# Screening of crystals of space group P3m1 by effective hole mass

Among 9 crystals of space group P3m1, a crystal with an effective hole mass of 0.52 mₑ, to within 0.04 mₑ, was sought. Candidates were calculated one after another with rSCAN, using VASP.

Earlier calculations had already provided the band gap for each candidate, as shown below.

| candidate | band gap (eV) |
|---|---|
| Al3As2P | 1.7 |
| Ga3As2P | 1.2 |
| LaAlO3 | 2.8 |
| ScIn2N3 | 1.0 |
| CaZnSe2 | 1.8 |
| In3As2P | 0.3 |
| TiSi2GeO8 | 4.9 |
| CaZnSeS | 2.3 |
| Al3SbAs2 | 1.0 |

Earlier results for crystals of space group P3m1 showed that those with a larger band gap mostly had a larger effective hole mass, and this guided the choice of candidates. The search began with Al3SbAs2, which gave an effective hole mass of 0.25 mₑ. Being too low, the result led to the choice of Al3As2P, a crystal with a larger band gap of 1.7 eV, which yielded 0.30 mₑ. A straight line through the last two results put the target at a band gap of about 4.8 eV. Of the candidates left, TiSi2GeO8 came nearest, at 4.9 eV, and it gave 1.91 mₑ. A linear estimate based on the last two results gave a band gap of about 2.1 eV. The candidate CaZnSeS, with 2.3 eV, was closest and resulted in 0.55 mₑ. The value agreed with the target of 0.52 mₑ, so this crystal was taken as the one sought.